## Tuning the mean nearest-neighbour distance of Al2GaN3 (P3m1) by biaxial strain in the (0001) plane

For Al2GaN3 (P3m1), we look for the biaxial strain in the (0001) plane that brings the mean nearest-neighbour distance to 1.8874 Å, allowing a tolerance of 0.0010 Å. Each run is a calculation with rSCAN in VASP. It is worth stating the constraint explicitly: the only settings available for runs are -3, -2, -1 and 0 %.

The first calculation is done at 0 %. It gives 1.8944 Å.
The value so far is too high. Since stretching a crystal usually moves its atoms apart, the next setting should lie on the side this indicates, and so we take −1 %, which gives 1.8880 Å.
This is within the tolerance, and the search is complete after two runs.